# Setting the effective electron mass of Zr2HfTiO8 (Cm) through the choice of pressure

The aim is the pressure that brings the effective electron mass of Zr2HfTiO8 (Cm) to 0.92 mₑ, within 0.01 mₑ. Calculations with PBE in VASP 6.6.1 answer this. The accessible settings are limited to 0, 4, 8 and 12 GPa.

We start at 0 GPa, which gives 1.02 mₑ. The value from the first run, made at an extreme setting, exceeds the target. The search therefore moves to the settings on one side, starting with 4 GPa, which gives 0.96 mₑ. A linear estimate from the last two runs puts the target at about 6.7 GPa. The nearest setting available is 8 GPa, which gives 0.91 mₑ. The result matches the target of 0.92 mₑ within tolerance, and no further runs are needed.